The longitudinal speed of sound of ReO3 (ReO3 type) should come to 8.302 km/s, within 0.020 km/s. The pressure that achieves this is sought with PBEsol in VASP 6.6.1. Runs are possible only at 5, 10, 15 and 20 GPa.

A first calculation at 15 GPa returns 8.173 km/s. That is too low. One run cannot show which way to go, so a second one follows at 20 GPa. It gives 8.299 km/s. Close enough to 8.302 km/s. The search stops after two runs.